## Tuning the in-plane stress of In4SbAs3 (P3m1) by biaxial strain in the (0001) plane

Calculations with SevenNet-l3i5 in SevenNet are used to find at which biaxial strain in the (0001) plane the in-plane stress of In4SbAs3 (P3m1) equals 0.6 GPa, within 0.1 GPa. Calculations are available only at -1.6, -0.8, +0.8 and +1.6 %.

A first run at +1.6 % yields 1.2 GPa.

The value found up to this point is too high. More stretching needs more tensile stress, so the search moves to -0.8 %, where the result is -0.7 GPa.

A linear estimate from the two latest runs gives about +0.84 %. Running at +0.8 %, the closest available setting, yields 0.6 GPa.

The target is reached within the tolerance, and the search finishes here.